Among 13 films that contain tin, we look for one with an ionisation energy of 6.7 eV, to within 0.2 eV. Calculations use PBEsol in VASP 6.6.1, one candidate per run. Earlier calculations give the following values of mean nearest-neighbour distance for the candidates:

```
candidate          crystal structure                    film  mean nearest-neighbour distance (Å)
SnPbSeS(11-20)                   R3m                   4.2 Å                                 2.67
ZnSnSb2(110)                   I-42d                   4.4 Å                                 2.66
HfSnO4(010)                   P2_1/m                   6.9 Å                                 1.99
Mg2Sn(110)              antifluorite                   9.5 Å                                 2.88
Na2CdSnS4(001)                 I-42m                   6.6 Å                                 2.53
HfZn2SnO6(010)                P2_1/c                   8.0 Å                                 1.96
Cd2SnTeSe2(11-20)              P-3m1                   4.2 Å                                 2.65
SnTe(001)                  rock salt                   6.3 Å                                 2.90
GeSnO4(100)                     Cmmm                  12.9 Å                                 1.91
KSn2AsBr2(11-20)               P-6m2                   6.3 Å                                 2.93
ZnSnO3(001)                     C2/m                  11.8 Å                                 1.95
Sr2HfSnO6(100)                  I4/m                  11.4 Å                                 2.11
Zr3Sn3Se2S10(110)                  –  8 Å, Se at the surface                                 2.46
```

For films that contain tin, earlier results show that the ionisation energy is mostly lower where the mean nearest-neighbour distance is larger. We let this guide the search.

Candidate one: Cd2SnTeSe2(11-20). Result: 5.3 eV.

That's too low, so next is a crystal with a smaller mean nearest-neighbour distance: Sr2HfSnO6(100), at 2.11 Å. It gives 6.1 eV.

Because the result is too low, ZnSnO3(001) is calculated next. Its mean nearest-neighbour distance of 1.95 Å is smaller, and it yields 7.8 eV.

A linear estimate based on the last two results gives a mean nearest-neighbour distance of about 2.05 Å. The closest remaining candidate, HfSnO4(010) with 1.99 Å, gives 6.8 eV.

This is the crystal we were looking for, so the search ends here.